An effective electron mass of 0.043 mₑ, within 0.010 mₑ, is the target. The 16 candidates are crystals that contain cadmium, and each is calculated individually with PBE in FLEUR MaX-R8.1. The structures were not relaxed at the level used here. They were relaxed beforehand with PBEsol.

Earlier calculations give the band gap of every candidate. These values are collected in the table below.

```
candidate        structure  band gap (eV)
Mg2CdN2              P-3m1            0.5
CaZn2CdO4             Amm2            0.9
CaCdO2               P-4m2            1.4
ZnCdSe2              P-4m2            0.9
CdPbS2                R-3m            0.8
ZrCdAu6Se6              R3            0.5
LiCdP         half-Heusler            0.7
MgZn2CdSe2S2            Cm            1.7
Mg2ZnCdS4             R-3m            1.3
CdPbSe2               R-3m            0.4
CdPbTe2                R3m            0.9
Cd3PbF8              Pm-3m            2.8
ZnCdH2F2              Cmmm            0.9
Cd4SeS3              P-43m            1.0
Sc2CdO4             spinel            2.9
CdHgS2               P-4m2            0.3
```

Earlier results for crystals that contain cadmium point to a relation between band gap and effective electron mass. A larger band gap mostly comes with a larger effective electron mass. The search is guided by this relation. Cd3PbF8 is calculated first. The result is 1.969 mₑ. Since the result lies above the target, a crystal with a smaller band gap is taken next: CdHgS2, at 0.3 eV, which gives 0.043 mₑ. The target was 0.043 mₑ, and this result lies within the tolerance. This crystal is therefore the one that was sought.